Aim: find the biaxial strain in the (001) plane at which Ti3VO8 (Cm) has a volume per atom of 11.716 Å³, within 0.020 Å³. The runs use r2SCAN in VASP. For reference, the available settings are -3, -2, -1 and 0 %, and no others.

The first run, at 0 %, gives 11.850 Å³. Because stretching a crystal usually gives it more volume, and the current value is too high, -2 % is the setting to try next. It gives 11.587 Å³. By a linear estimate the target sits at about -1.0 %, so the next run is at the nearest available setting, -1 %. Result: 11.709 Å³. Inside the tolerance, so no further runs are needed. Three runs in all.